Searching crystals of space group Cm for a chosen band gap

The task is to find which of 11 crystals of space group Cm has a band gap of 2.78 eV, to within 0.10 eV. Calculations with revPBE+D3(BJ) in GPAW 26.7.0 give the band gap of one candidate at a time. A prior relaxation with PBE supplies the crystal structures for these calculations. For every candidate, the mean atomic mass is available beforehand and appears in the table below.

| candidate | mean atomic mass (u) |
|---|---|
| ZnCdO2 | 52 |
| MgZnCd2O4 | 47 |
| Al4GaBN6 | 23 |
| GaInN2 | 53 |
| AlGa5P6 | 47 |
| AlGa4Sb2As2P | 73 |
| AlGa4Sb2AsP2 | 69 |
| Ga3AlN4 | 37 |
| MgCdO2 | 42 |
| AlGa4Sb2P3 | 64 |
| GaAlN2 | 31 |

For crystals of space group Cm, earlier results link a higher mean atomic mass to a smaller band gap in most cases, and the search relies on this link. We begin with Al4GaBN6 and obtain 3.50 eV. That is too high, so the next candidate has a higher mean atomic mass: GaAlN2, at 31 u. It gives 2.79 eV. This crystal fits the target of 2.78 eV, and the search concludes after two runs in total.